Using PBEsol in VASP, we calculate the mean nearest-neighbour distance of Mg2GaAgS4 (Pmn2_1) at several settings of the share of S replaced by Se, looking for the one that gives 2.3696 Å within 0.0030 Å. Runs are available at 0, 37.5, 50, 87.5 and 100 % and at no other settings.

A first calculation at 100 % yields 2.4730 Å.

The value from the first run, made at the end of the range, is too high. The remaining settings all lie on one side, so 50 % comes next. It yields 2.3776 Å.

That was a step the right way but too small. Going on to 37.5 % gives 2.3707 Å.

This lies within the tolerance, so we are done.